Using VASP with PBEsol, we look for the strain along [100] under uniaxial stress at which the volume per atom of SrRuO3 (I4/mcm) comes to 12.07 Å³, to within 0.01 Å³. Runs are possible only at 0, +1.2, +2.4 and +3.6 %.

The search begins at 0 %, with a result of 11.92 Å³. Next is +1.2 %, chosen because stretching a crystal usually gives it more volume and the value so far is too low. It gives 11.97 Å³. Following a straight line through the last two runs leads to about +3.6 %. At +3.6 %, nearest to that, the result is 12.07 Å³. The target of 12.07 Å³ is met within the tolerance, and the search is complete after three runs.